Among 14 crystals that contain lead, one with a maximum zone-centre phonon frequency without LO shift of 855.7 cm⁻¹ is wanted. Results within 30.0 cm⁻¹ count as a match. The maximum zone-centre phonon frequency without LO shift comes from PET-OMat-S calculations in UPET, done for one candidate after another. Earlier calculations give the volume per atom for every candidate. We collect them in the following table.

```
candidate             volume per atom (Å³)
LaNi2SiPb (I4mm)                      19.3
In2Pb (antifluorite)                  34.2
CdCu2PbTe4 (I-42m)                    31.9
LiLaPbP2 (Pmmm)                       22.2
SrZrGa2Pb2 (Amm2)                     27.3
NaPbSb (P4/nmm)                       34.6
HfSnPb2S6 (Pmm2)                      27.4
MnAl2RePb2 (P-4m2)                    19.9
GeSnPb12 (R3m)                        41.5
Si4PbC5 (I-4m2)                       11.8
ZnWPb2O6 (Fm-3m)                      13.3
SiGePb2 (R3m)                         32.3
GePbSb2TeSe4 (Cm)                     30.3
TiCrPb2O6 (P4/mmm)                    12.2
```

We use a trend to guide the search. For crystals that contain lead, earlier results link a larger volume per atom to a lower maximum zone-centre phonon frequency without LO shift in most cases.

The first crystal to be calculated is LaNi2SiPb. It gives 337.7 cm⁻¹.

The value lies below the target. A crystal with a smaller volume per atom is therefore next. This is Si4PbC5, at 11.8 Å³. The result is 848.2 cm⁻¹.

The result lies within the tolerance. This crystal is the answer, found after two runs.